**Picking one of the films with (100) faces by its work function**

Goal: find, among 9 films with (100) faces, one with a work function of 4.681 eV (±0.040 eV). Each candidate is calculated in turn with r2SCAN+rVV10 in the unnamed code. Each candidate's mean nearest-neighbour distance, from earlier calculations:

\begin{tabular}{lrrr}
\hline
candidate & crystal structure & film & mean nearest-neighbour distance (Å) \\
\hline
RuWO4(100) & – & 10 Å, O at the surface & 1.9152 \\
Si2Pb3C(100) & I-4m2 & 4.1 Å & 2.4221 \\
Cu3SbTe4(100) & I-42m & 15.1 Å & 2.5526 \\
CoNi2Si6(100) & Immm & 5.7 Å & 2.2915 \\
ThCoSi3(100) & I4mm & 12.4 Å & 2.3984 \\
NiRuGe2(100) & P2\_1 & 4.8 Å & 2.3990 \\
V8N(100) & P4\_2/mnm & 4.3 Å & 2.1534 \\
Sr2Ca2BiSbO(100) & I4mm & 7.1 Å & 2.7343 \\
TaWMo(100) & I4mm & 6.4 Å & 2.6151 \\
\hline
\end{tabular}

Earlier results for films with (100) faces show that a larger mean nearest-neighbour distance mostly goes with a smaller work function, which guides the choice here.

First up: CoNi2Si6(100), giving 5.051 eV.

Above the target. A larger mean nearest-neighbour distance is tried with Si2Pb3C(100) (2.4221 Å), which gives 4.660 eV.

That is the one, so no further candidates need to be checked.